Finding the share of Mg replaced by Ca that gives MgHgO2 (R-3m) a target band gap

The question addressed here is what share of Mg replaced by Ca gives MgHgO2 (R-3m) a band gap of 2.4 eV, to within 0.1 eV. Each step is a calculation with r2SCAN, carried out in the unnamed plane-wave code. The available settings are limited to 0, 33.3, 66.7 and 100 %.

The first run, at 100 %, gives 2.8 eV.

The first run used a setting at one end of the available range, and its value was too high. Only settings on one side therefore remain, and the next is 33.3 %, which gives 2.6 eV.

The change was in the right sense but insufficient, so 0 % is tried, with a result of 2.4 eV.

This meets the target within the tolerance, and the search finished after three runs.